The formation energy is to be calculated with PBE+D3(BJ) in VASP 6.6.1, one crystal at a time, until one of 11 crystals that contain tin is found with a value of -1.0702 eV/atom, within 0.0300 eV/atom.

Before the search starts, the volume per atom of the candidates is already available from earlier calculations. The values are collected here.

\begin{tabular}{lrr}
\hline
candidate & structure & volume per atom (Å³) \\
\hline
Sn3PbI8 & P-3m1 & 40.596 \\
HfNbSn2Te8 & Cm & 29.447 \\
ZnSnTe2 & P-6m2 & 34.488 \\
Mo3SnSe8 & Imm2 & 21.208 \\
NbSn3Se8 & P-6m2 & 23.367 \\
HfPtSnSe6 & P3m1 & 23.329 \\
ZnCd2SnO4 & Amm2 & 13.869 \\
TiSnSe4 & P2/m & 23.348 \\
TiSnN2Cl2 & Pmm2 & 18.041 \\
CdCu2SnSe4 & C2 & 20.125 \\
Al2SnPbO6 & P-3m1 & 12.256 \\
\hline
\end{tabular}

Among crystals that contain tin, a larger volume per atom has mostly gone together with a higher formation energy in earlier results. The search uses this as a guide.

The first run is for CdCu2SnSe4 and gives -0.2142 eV/atom.

Since the value is too high, the next crystal should have a smaller volume per atom. The choice is Al2SnPbO6, at 12.256 Å³, and it yields -2.0116 eV/atom.

From the last two points, a straight line suggests a volume per atom of about 16.377 Å³. Among those left, TiSnN2Cl2 is closest at 18.041 Å³. Its result is -0.8642 eV/atom.

The straight line through the two latest results reaches the target at a volume per atom near 17.002 Å³, so ZnCd2SnO4, at 13.869 Å³ the nearest remaining choice, is calculated next. It gives -1.0702 eV/atom.

This value satisfies the tolerance, and the search among the crystals stops with this one.